To find the thickness of a film with (0001) faces that brings the work function of Li (R-3m) to 2.763 eV within 0.010 eV, a series of vdW-DF calculations was run in SIESTA. Calculations are, however, available only at 5, 7.4, 14.9 and 22.3 Å, so the answer must be drawn from these settings alone.

The calculation at 14.9 Å returns 2.614 eV.

The value falls short of the target. Since one run alone does not reveal the direction of change, a further calculation is performed at 5 Å, yielding 2.876 eV.

With the target enclosed by the runs at 5 Å and 14.9 Å, the calculation is repeated at 7.4 Å, which gives 2.770 eV.

The target of 2.763 eV is thereby met to within the tolerance, and the search stops here.